### A survey of crystals of space group Pm-3m in search of a wanted minimum direct gap

Suppose we need a crystal with a minimum direct gap of 4.04 eV, within 0.09 eV, from a set of 11 crystals of space group Pm-3m. Calculations with HSE06@PBE in GPAW are done for one candidate after another. The crystal structures had been relaxed beforehand with PBEsol. We already know the mean atomic mass of every candidate, as the table below shows.

```
candidate  mean atomic mass (u)
K3AuO                      66.1
Ca3PCl3                    36.8
Ca3SbCl3                   49.8
Ca3AsCl3                   43.1
Sr3BiN                     97.2
Ca3BiCl3                   62.2
Ca3NCl3                    34.4
Na3IO                      42.4
SrCa3F8                    30.0
Ba3SrTe4                  126.3
Ca3PH3                     22.0
```

The choice is guided by a trend seen in earlier results for crystals of space group Pm-3m: a higher mean atomic mass mostly comes with a smaller minimum direct gap. The search opens with Ca3PCl3, whose minimum direct gap is 2.86 eV. Being below the target, this points to a lower mean atomic mass, so we try Ca3PH3 at 22.0 u. It yields 4.05 eV. With 4.05 eV, Ca3PH3 reaches the target of 4.04 eV, and we stop after two runs.